This brief looks for the pressure at which Ta3VSe10 (Amm2) has a band gap of 0.312 eV, to within 0.006 eV. The calculations use r2SCAN and are run with VASP 6.6.1. For reference, the available settings are 0, 0.5, 1 and 1.5 GPa, and no others.

Starting at 0 GPa, the calculation gives 0.427 eV.

A value above the target at the outermost setting leaves settings on one side only. The next, 1 GPa, yields 0.354 eV.

A straight line through the last two runs reaches the target at about 1.58 GPa. The nearest available setting is 1.5 GPa, which gives 0.316 eV.

The result meets the target within the tolerance, which ends the search after three runs.